TiNbMo2 (Imm2) and the strain along [100] under uniaxial stress needed for a target uniaxial stress

To find where the uniaxial stress of TiNbMo2 (Imm2) comes to -1.8 GPa, within 0.4 GPa, we vary the strain along [100] under uniaxial stress and calculate each setting with r2SCAN in VASP. We can compute the crystal only at -1.6, -0.8, +0.8 and +1.6 %.

Starting at +0.8 %, we get 1.8 GPa. The value so far is too high. Since more stretching needs more tensile stress, the next run moves to -0.8 %, which gives -1.9 GPa. This one is within the tolerance, and the search finishes. Interpolating between the runs, exactly -1.8 GPa would fall at about -0.757 %.